The question here is at which pressure the mean nearest-neighbour distance of Al3Cu2Pt (Fmm2) reaches 2.439 Å, within 0.001 Å. We answer it with PET-OMat-S calculations in UPET. Runs can be done at 0, 1.5, 3 and 4.5 GPa, but not at any setting in between or beyond.

The search begins at 3 GPa, with a result of 2.447 Å. Physics helps here: pressure usually brings the atoms closer together. As the current value is too high, we move to 4.5 GPa. The result is 2.439 Å. That is close enough to the target of 2.439 Å, so the search ends after two runs.